Quantum ESPRESSO 7.5 calculations with PBEsol guide the search. The target is a band gap of 2.132 eV for ZnS (wurtzite), within 0.010 eV. We vary the strain along [0001] under uniaxial stress. Only a fixed set of settings is available: 0, +0.75, +1.5 and +2.25 %.

The search starts at +1.5 %, with a result of 2.065 eV. The result lies too low. A single run cannot show the trend. We test +0.75 % and get 2.115 eV. The last step goes the right way but not far enough. We move on to 0 %. It gives 2.163 eV. The target of 2.132 eV sits between the results of 0 % and +0.75 %, two adjacent settings. Neither is close enough. So the search stops here. The nearer one is +0.75 %, which gives 2.115 eV. A straight line between them meets the target at about +0.48 %.

Here are all the runs in order.

| strain (%) | band gap (eV) |
|---|---|
| 1.5 | 2.065 |
| 0.75 | 2.115 |
| 0 | 2.163 |